## Searching crystals that contain caesium for a wanted maximum zone-centre phonon frequency without LO shift

Among 13 crystals that contain caesium, we want one whose maximum zone-centre phonon frequency without LO shift comes to 194 cm⁻¹, within 30 cm⁻¹. The calculations use PBEsol in VASP, one candidate at a time.

Earlier calculations give us the volume per atom of every candidate, listed here:

| candidate | volume per atom (Å³) |
|---|---|
| Cs3P2Cl9 (P-3m1) | 28.709 |
| Cs2HgSe2 (Pbam) | 39.891 |
| Cs2PdI6 (Fm-3m) | 38.828 |
| Cs3TaNb2O9 (P4mm) | 17.680 |
| CsYS2 (R-3m) | 27.988 |
| CsS3Cl (R3m) | 38.997 |
| CsO (Immm) | 25.386 |
| CsNa2 (P6_3/mmc) | 53.926 |
| CsNaGeBr6 (F-43m) | 35.320 |
| Cs2IBrO6 (Cm) | 19.595 |
| Cs2LiLaCl6 (Fm-3m) | 29.643 |
| Cs2PdBr6 (Fm-3m) | 32.824 |
| Cs2TaNbO6 (Fm-3m) | 13.768 |

To choose well, we use what earlier results show for crystals that contain caesium, namely that a larger volume per atom mostly comes with a lower maximum zone-centre phonon frequency without LO shift. For Cs2PdBr6, the first one we try, the maximum zone-centre phonon frequency without LO shift is 256 cm⁻¹. Since the result is too high, the next candidate should have a larger volume per atom. We take CsNaGeBr6 (35.320 Å³) and get 213 cm⁻¹. So this is the crystal we were looking for, and the search stops here after two runs.